This search looks among 10 crystals of three elements for one with a minimum direct gap of 3.650 eV, within 0.100 eV. Candidates are calculated one by one with PW91 in SIESTA 5.4.2. All structures come from an earlier relaxation with PBEsol. The following table lists the candidates with their mean atomic mass, known beforehand.

```
candidate        mean atomic mass (u)
AlGa5As6 (P3m1)                 68.76
Al3Ga2Sb5 (C2)                  82.92
BiFeO3 (R3c)                    62.56
ZrSi4C5 (R3m)                   26.36
Si3Ge3N8 (Pm)                   29.59
Si2N2O (Cmc2_1)                 20.04
Si3C3N8 (Pm)                    16.60
ScInN2 (R-3m)                   46.95
YNbO4 (P2/c)                    40.97
W3MoO12 (I4mm)                  52.47
```

Earlier results for crystals of three elements show a trend. Those with a higher mean atomic mass mostly have a smaller minimum direct gap. We use this to guide the choice.

1. Al3Ga2Sb5 is the first candidate. It gives 1.006 eV.
2. Too low. A crystal with a lower mean atomic mass is next. ScInN2 has 46.95 u and gives 2.543 eV.
3. A straight line through the last two results puts the target at a mean atomic mass of about 21.04 u. Of the candidates left, Si2N2O comes nearest, with 20.04 u. It gives 5.178 eV.
4. The last two results, on a straight line, put the target near 35.64 u in mean atomic mass. The nearest remaining candidate, YNbO4 (40.97 u), gives 3.649 eV.

The result is close enough to the target of 3.650 eV. This crystal is the answer, found after four runs.